Screening crystals that contain calcium by formation energy

Which of 11 crystals that contain calcium has a formation energy of -2.0577 eV/atom, within 0.0900 eV/atom? We calculate the formation energy for one candidate at a time, with PBEsol in SIESTA 5.4.2. The table below shows the volume per atom for each candidate, taken from earlier calculations.

| candidate | volume per atom (Å³) |
|---|---|
| CaPd (CsCl type) | 20.97 |
| CaMn2AlBi4 (P4mm) | 24.94 |
| Ca2SnO4 (I4/mmm) | 13.90 |
| CaZn2SbP (Pmmm) | 22.33 |
| CaTlBi (half-Heusler) | 34.09 |
| CaZn2SbAs (P3m1) | 22.70 |
| SrCaCu4Si4 (Cmmm) | 16.43 |
| Ca2PbO4 (I4/mmm) | 15.30 |
| CaSiAs2 (I-42d) | 23.72 |
| Ca2MgCdI2N2 (Cmm2) | 25.64 |
| CaTaO3 (cubic perovskite) | 12.65 |

The choice follows a trend from earlier results for crystals that contain calcium: a larger volume per atom mostly comes with a higher formation energy.

First we calculate CaPd. We get -0.6447 eV/atom. This is too high. So we pick a crystal with a smaller volume per atom: CaTaO3, with 12.65 Å³. It gives -2.9677 eV/atom. The last two results give a linear estimate: a volume per atom of about 15.91 Å³. We take SrCaCu4Si4, at 16.43 Å³, as the nearest remaining candidate. It gives -0.4327 eV/atom. A straight line through the two latest results points to a volume per atom near 14.01 Å³. The remaining candidate closest to this is Ca2SnO4 (13.90 Å³). The calculation yields -2.5336 eV/atom. A straight line through the last two results puts the target at a volume per atom of about 14.47 Å³. Ca2PbO4 comes nearest among those left, with 15.30 Å³. It gives -2.0625 eV/atom. This is within the tolerance of the target, and the search stops after five runs.